Which of 10 crystals of space group P4/mmm has a basal-plane Drude plasma energy of 4.642 eV, within 0.100 eV? To find out, we calculate the basal-plane Drude plasma energy with r2SCAN in the unnamed plane-wave code, one candidate at a time.

The table below collects the Fermi velocity of each candidate, taken from earlier calculations.

```
candidate  mean Fermi velocity (×10⁵ m/s)
InNiAu2                              5.60
V3Mo                                 3.81
TiAl                                 4.10
TiNbRu2                              3.70
Al2PtW                               7.03
TiAl2Co                              3.35
TiAgIr2                              3.13
MgNbPt2                              6.23
Ru2WMo                               5.39
TaRhW2                               4.21
```

Earlier results for crystals of space group P4/mmm offer a useful guide: those with a higher Fermi velocity mostly have a higher basal-plane Drude plasma energy as well. The search begins with MgNbPt2, giving 5.506 eV. The value lies above the target. A crystal with a lower Fermi velocity should help, so Ru2WMo (5.39 ×10⁵ m/s) is next, giving 9.152 eV. Ru2WMo breaks the rule of thumb. Its result lies further from the target, which shows that the Fermi velocity alone does not decide the outcome. We are above the target and therefore move to a lower Fermi velocity. For TiAgIr2, at 3.13 ×10⁵ m/s, we find 4.636 eV. With this result, the search is over: this is the crystal we wanted, found after three runs.